**Screening crystals of two elements for a chosen Young's modulus**

The target is a Young's modulus of 56.99 GPa, within 4.00 GPa, among 8 crystals of two elements. Each candidate is calculated separately with r2SCAN in GPAW. Earlier calculations supply the following values of mean nearest-neighbour distance:

| candidate | structure | mean nearest-neighbour distance (Å) |
|---|---|---|
| SrTe | rock salt | 3.351 |
| Si3C5 | P-43m | 1.744 |
| Si3Ge | Cmcm | 2.366 |
| Si3Ge5 | P-43m | 2.415 |
| SrS | rock salt | 3.022 |
| CaSn3 | Cu3Au type | 3.350 |
| Al2Ru | antifluorite | 2.526 |
| TaAl | P4/mmm | 2.820 |

In earlier results for crystals of two elements, mean nearest-neighbour distance and Young's modulus mostly move in opposite directions, a larger mean nearest-neighbour distance coming with lower values of Young's modulus. The next candidate is chosen accordingly.

The first candidate is Si3Ge, with a Young's modulus of 159.90 GPa. This is more than the target, which points toward a larger mean nearest-neighbour distance. TaAl, with 2.820 Å, gives 133.68 GPa. The value is too high, so SrS is tried next for its larger mean nearest-neighbour distance of 3.022 Å. It gives 86.12 GPa. This is above the target. A candidate with a larger mean nearest-neighbour distance should help, and CaSn3 has one, at 3.350 Å. Its result is 58.74 GPa. The search therefore ends here with the crystal sought.